# Locating a crystal of a given Fermi velocity among crystals that contain palladium

We ask which of 9 crystals that contain palladium has a Fermi velocity of 2.486 ×10⁵ m/s, within 0.060 ×10⁵ m/s, and calculate the Fermi velocity one candidate at a time with PBEsol in Quantum ESPRESSO. Each candidate already has a calculated volume per atom, shown in the table.

| candidate | structure | volume per atom (Å³) |
|---|---|---|
| TiPdSi2 | P4/mmm | 13.83 |
| HfPd2 | I4/mmm | 16.45 |
| Ti2ZnPd | P4/mmm | 15.10 |
| AuPd3 | Cu3Au type | 15.16 |
| Ni3Pd | Cmmm | 11.59 |
| CoNiPd2 | P3m1 | 12.76 |
| TiZn2Pd | Heusler | 14.04 |
| ZrPd2 | I4/mmm | 16.73 |
| Co3Pd | Fm-3m | 11.80 |

Earlier results for crystals that contain palladium show that those with a larger volume per atom mostly have a higher Fermi velocity. This guides the choice of candidates.

HfPd2 comes first and gives 4.302 ×10⁵ m/s. The result exceeds the target. We therefore pick Co3Pd, whose volume per atom is smaller at 11.80 Å³, and obtain 2.684 ×10⁵ m/s. Since the value lies above the target, we choose a smaller volume per atom and calculate Ni3Pd (11.59 Å³), which gives 2.468 ×10⁵ m/s. With this result the search finds its crystal and stops after three runs.